Using r2SCAN in VASP 6.6.1, we look for the strain along [0001] under uniaxial stress at which the minimum optical phonon frequency of HfN (NiAs type) comes to 136.3 cm⁻¹, with a tolerance of 0.4 cm⁻¹. Only the settings -1.6, -0.8, 0, +0.8 and +1.6 % are open to us for calculations.

At 0 %, our first run yields 141.2 cm⁻¹. The value lies above the target. Since a single run does not tell us the direction, we try +1.6 % next and obtain 136.1 cm⁻¹.

This lies within the tolerance of the target, so the search ends after two runs. By interpolation between the runs, the value of exactly 136.3 cm⁻¹ corresponds to about +1.537 %.